# Which biaxial strain in the (0001) plane gives MoTeSe (P-6m2) the wanted mean nearest-neighbour distance

The task was to set the biaxial strain in the (0001) plane so that MoTeSe (P-6m2) had a mean nearest-neighbour distance of 2.6091 Å, within 0.0008 Å. Calculations with LDA in SIESTA answered it. The answer had to come from runs at -3, -2, -1 and 0 %. Those were the only settings allowed.

First we tried 0 %. That gave 2.6253 Å. We had a value that was too high. The physics was clear: stretching a crystal usually moves its atoms apart. So -1 % came next. Its result was 2.6193 Å. A straight line through the last two runs reached the target at about -2.7 %. The nearest available setting was -3 %. It gave 2.6087 Å. That fell within the tolerance. No further run was needed.